The goal is an effective electron mass of 0.529 mₑ for ZrSn3S8 (R-3m), give or take 0.002 mₑ. The question is what strain along [0001] under uniaxial stress gets there. We use WC calculations in GPAW 26.7.0 to find out. A separate method, PBE, was used earlier to relax the crystal structures. Runs were possible at a fixed set of settings only. These were -0.8, 0, +0.8 and +1.6 %.

We start at -0.8 %. The result is 0.297 mₑ.
The search began at an extreme setting. The result came out too low. Only settings on one side can raise it, so 0 % is next. The new value is 0.523 mₑ.
That step went the right way but not far enough. So we go on to +1.6 %. It gives 0.530 mₑ.
The target is reached, and the search ends after three runs.
Between the runs, interpolation places the exact target of 0.529 mₑ at around +1.371 %.